This section finds the strain along [100] under uniaxial stress at which the band gap of Y2ZrCdO6 (P2_1/c) comes to 3.66 eV, within 0.02 eV, using calculations with HSE06@PBE in GPAW. The geometries come from an earlier relaxation with PBE. Calculations are available only at -3, -1.5, 0, +1.5 and +3 %.

The search begins at 0 %, which gives 3.45 eV. The result lies below the target. Since one run cannot show the direction, a second one is made at +1.5 %. It yields 3.35 eV.

By a linear estimate from the last two runs, the target lies at about −3.1 %. The closest setting that can be used is −3 %, and it gives 3.67 eV. The target is reached within the tolerance, and the search finishes here.